Finding the biaxial strain in the (001) plane that gives Ni2PdPtGe4 (Pm) the wanted density

The goal is a density of 9.78 g/cm³ for Ni2PdPtGe4 (Pm), within 0.01 g/cm³. We vary the biaxial strain in the (001) plane and calculate each setting with SevenNet-l3i5 in SevenNet. We can run the calculations only at -1, 0, +1 and +2 %.

At 0 %, the first calculation yields 9.73 g/cm³. The current value is too low. Physics tells us that stretching a crystal usually lowers its density. On that basis we pick -1 % next and get 9.78 g/cm³. With this result inside the tolerance, the search is complete.